### Determination of the pressure at which Sr3SiSe (P3m1) attains a target lattice parameter c

The question addressed was at which pressure the lattice parameter c of Sr3SiSe (P3m1) attains 7.54 Å, within 0.04 Å. It was answered by PBE calculations performed with the unnamed plane-wave code. For this search, computations are limited to the settings 0, 1, 2 and 4 GPa.

The starting point was 0 GPa, for which 8.27 Å was found.

So far the result is too high. It is known that pressure usually shortens the lattice parameters. Accordingly, 2 GPa is chosen as the next setting, and 7.81 Å is obtained.

According to a straight line through the last two runs, the target lies at about 3.2 GPa. The closest setting available, 4 GPa, gave 7.56 Å.

This lies within the tolerance, and the search is ended.